# Steering WSe2 (P6_3/mmc) towards a target mean nearest-neighbour distance through the biaxial strain in the (0001) plane

The aim here is to find the biaxial strain in the (0001) plane at which WSe2 (P6_3/mmc) has a mean nearest-neighbour distance of 2.545 Å, give or take 0.001 Å, using calculations with PBE+D3(BJ) in VASP. The choice is limited, as the calculations can be carried out only at -1.6, -0.8, 0, +0.8 and +1.6 %.

At 0 %, the starting point, the result is 2.536 Å. At this point the value is too low. It is well established that stretching a crystal usually moves its atoms apart, so +1.6 % is the sensible next step. It gives 2.546 Å. This falls within the tolerance of the target, and the search ends after two runs. An interpolation between the runs places the exact value of 2.545 Å at about +1.440 %.